Sought among 10 antimony-doped crystals: a change in volume per atom of 2.65 %, within 0.10 %. Candidates are calculated one at a time with r2SCAN in VASP 6.6.1. Below are the distances to the site's neighbours of all candidates, as calculated earlier.

```
candidate  crystal structure                      defect  mean distance to neighbours (Å)
CdHg2Te3                P3m1  Sb-doped, cell of 24 atoms                             2.75
Cd2SeS                  P3m1  Sb-doped, cell of 36 atoms                             2.75
CdGeO3                  R-3c  Sb-doped, cell of 40 atoms                             2.01
TiSiC2                  P3m1  Sb-doped, cell of 32 atoms                             2.11
In6As5P                 P3m1  Sb-doped, cell of 48 atoms                             2.76
Li2GePbS4              I-42m  Sb-doped, cell of 32 atoms                             2.46
TiRuTe          half-Heusler  Sb-doped, cell of 24 atoms                             2.66
MgGeP2                 I-42d  Sb-doped, cell of 32 atoms                             2.59
SiGe3O8                   P2  Sb-doped, cell of 24 atoms                             2.06
HgTe             zinc blende  Sb-doped, cell of 32 atoms                             3.00
```

Earlier results for antimony-doped crystals show that a larger distance to the site's neighbours mostly goes with a smaller change in volume per atom. This guides the choice of candidates.

First candidate: Sb-doped TiRuTe, 0.16 %. Below the target, so a smaller distance to the site's neighbours is tried next. Sb-doped TiSiC2, at 2.11 Å, gives 2.66 %. This crystal is the one looked for, and the search ends here.